The biaxial strain in the (0001) plane is varied until the calculated minimum direct gap of GaAlAs2 (R3m) comes within 0.01 eV of 1.07 eV. All runs use PBEsol in VASP. No settings other than -2.4, -1.6, -0.8 and 0 % are accessible to calculation.

A first calculation at -0.8 % gives a value of 0.99 eV. This value is too low, and a single run does not show which way to go. A second run is therefore made at -2.4 %, giving 1.07 eV. As this is within the tolerance of the target value, no further runs were made. The search required two runs.